Using PBEsol in Quantum ESPRESSO, we look for the shear strain between [100] and [001] at which BaSrZr2O6 (P4/mmm) reaches a minimum direct gap of 3.245 eV, allowing 0.020 eV either way. The available settings are 0, +2.25, +4.5 and +6.75 %, and no others can be run.

The first result, at 0 %, is 3.474 eV. With the first run at one end of the range and its value too high, the remaining choices all lie on one side. Running +2.25 % gives 3.367 eV. The last two runs, joined by a straight line, point to about +4.8 %. So we take +4.5 %, the closest available setting, which gives 3.246 eV. That lands within the tolerance, so we are done after three runs.